This entry searches 10 crystals that contain zirconium for a mean nearest-neighbour distance of 2.2332 Å. A deviation of 0.0200 Å is accepted. Each candidate is calculated in turn with MACE-MPA-0 in MACE.

Already known for all candidates is the mean atomic mass. It appears in the table.

\begin{tabular}{lr}
\hline
candidate & mean atomic mass (u) \\
\hline
ZrHfGe2O6 (Amm2) & 51 \\
Li5ZrAs2N (P4/mmm) & 32 \\
SrZr2PbO6 (I-42m) & 57 \\
Zr2TiN3 (Immm) & 45 \\
Zr2NbN3 (Immm) & 53 \\
ZrMoSi (P-62m) & 72 \\
LuZr (WC type) & 133 \\
ZrHf5C2N4 (P-3m1) & 89 \\
SrZr3O6 (R32) & 46 \\
ZrHf5C3N3 (Cm) & 88 \\
\hline
\end{tabular}

Earlier results for crystals that contain zirconium show a trend. Those with a higher mean atomic mass mostly have a larger mean nearest-neighbour distance. This guides the choice of candidate.

Candidate one is ZrHfGe2O6. The calculated value is 1.9748 Å. The result falls short. Next comes ZrMoSi, with a higher mean atomic mass of 72 u. The calculation gives 2.6370 Å. The last two results, joined by a straight line, suggest a mean atomic mass of about 59 u. Among those left, SrZr2PbO6 (57 u) is closest, and it gives 2.2266 Å. This crystal is the one that was looked for.